For NiPdSi2 (Pmn2_1), the biaxial strain in the (100) plane is varied until the volume per atom equals 13.406 Å³ within 0.020 Å³. Each run is a PET-MAD-S 1.6 calculation in UPET. Runs are available only at the following settings: -3, -2, -1 and 0 %.

At -2 %, the first result is 13.280 Å³. Status: too low. Because stretching a crystal usually gives it more volume, the search moves to 0 %, which yields 13.435 Å³.

With the target between the results at -2 % and 0 %, the intermediate setting -1 % is run next and gives 13.359 Å³. The results for the adjacent settings -1 % and 0 % enclose 13.406 Å³, yet each lies outside the tolerance. The closest result belongs to 0 % and amounts to 13.435 Å³. Joining the two results by a straight line gives an estimate of about -0.4 % for the target.